**Locating a prescribed effective hole mass within crystals of three elements**

This search runs through 11 crystals of three elements one at a time, calculating the effective hole mass with mBJ in VASP, until one gives 0.57 mₑ within 0.06 mₑ. The structures used here come from a prior relaxation with PBEsol. Earlier calculations give the band gap of each candidate:

| candidate | band gap (eV) |
|---|---|
| Mg3Zn5O8 (Cm) | 3.3 |
| Li8HfO6 (R-3) | 7.2 |
| TaSbO5 (Amm2) | 2.5 |
| Tl2SnSe3 (P-1) | 1.0 |
| BeSnO2 (I-42d) | 1.2 |
| BeCd2Se3 (I-4m2) | 2.3 |
| InHF2 (P4/mmm) | 4.9 |
| Ag3AsSe3 (R3c) | 1.0 |
| HfGe5N8 (R-3m) | 2.1 |
| Pb5TeS4 (I-4m2) | 1.2 |
| K2Sn2Se5 (C2/c) | 1.5 |

The search is guided by earlier results for crystals of three elements, in which a larger band gap mostly came with a larger effective hole mass. For Tl2SnSe3, the first candidate, the effective hole mass is 0.40 mₑ. Too low. A crystal with a larger band gap is chosen, BeSnO2 (1.2 eV), and gives 0.61 mₑ. With this result inside the tolerance, the crystal is identified and the search is complete after two runs.